### Finding the pressure that gives Si3GeO8 (C2/m) a wanted band gap

I ask at which pressure the band gap of Si3GeO8 (C2/m) reaches 3.94 eV, within 0.01 eV, and answer it with PBEsol calculations in VASP 6.6.1. Calculations can be done at 0, 2, 4 and 6 GPa and at no other settings.

The first run, at 4 GPa, gives 4.03 eV. This lies too high, but from one point I cannot tell which way the setting should move. A second run at 2 GPa gives 3.94 eV. This result lies close enough to 3.94 eV, and the search ends after two runs.